# Searching crystals that contain bromine for a target band gap

Which of 14 crystals that contain bromine has a band gap of 1.221 eV, within 0.100 eV? The band gap is calculated with PBE+D3(BJ) in ABINIT for one candidate at a time.

Earlier calculations provide the volume per atom for all candidates. These values are collected below.

```
candidate,structure,volume per atom (Å³)
Bi4BrCl3O4,I4mm,19.347
Sb2IBrO2,P4mm,21.476
KBr,rock salt,35.356
Bi2IBrO2,P4mm,22.785
As2IBrO2,P4mm,18.864
Cs2BrCl,Heusler,37.935
Bi2BrClO2,Imma,19.980
Mg4I3Br5,Cm,29.475
BeBrCl,Pbam,24.643
BiBr3,C2/m,35.681
Mg4I5Br3,Cm,31.228
Mg4I7Br,P3m1,32.823
CsBr,CsCl type,40.026
Cs2SnBr6,Fm-3m,35.888
```

For crystals that contain bromine, earlier results indicate that the volume per atom and the band gap mostly rise together: a larger volume per atom tends to accompany a larger band gap. The choice of candidates follows this. For Mg4I7Br, the first candidate, the calculation gives 3.494 eV. To bring the value down, the next candidate is Sb2IBrO2, with a smaller volume per atom of 21.476 Å³. Its result is 1.258 eV. With this result the search for a crystal matching 1.221 eV is complete.